## Target formation energy in crystals that contain aluminium

The task is to find, among 12 crystals that contain aluminium, one with a formation energy of 0.33 eV/atom, within 0.08 eV/atom. Candidates are calculated one by one with PBE in Quantum ESPRESSO. For guidance, here is the known mean atomic mass of each candidate:

| candidate | mean atomic mass (u) |
|---|---|
| Y2Sc4AlGa3In2N12 (C2) | 41 |
| AlN (NiAs type) | 20 |
| AlGa2Bi2N (I-4m2) | 100 |
| AlTlSiO4 (P6_3) | 46 |
| Al2GaBAs4 (P-42m) | 54 |
| NbAlCoNi (P4mm) | 59 |
| AlB4Sb5 (R3m) | 68 |
| Al4GaIn3As2P6 (Cm) | 54 |
| Ti3Al2Ga (P2/m) | 45 |
| Al3Ga2InP6 (Cm) | 43 |
| AlCoNi (Cm) | 48 |
| AlFe2BiO6 (R3) | 44 |

Earlier results for crystals that contain aluminium show that a higher mean atomic mass mostly goes with a higher formation energy. This guides the choice among these candidates.

1. AlCoNi is calculated first and gives -0.27 eV/atom.
2. Below target. We move to a higher mean atomic mass and calculate AlB4Sb5, at 68 u. This gives 0.38 eV/atom.

Its result meets the target of 0.33 eV/atom. This crystal is the answer.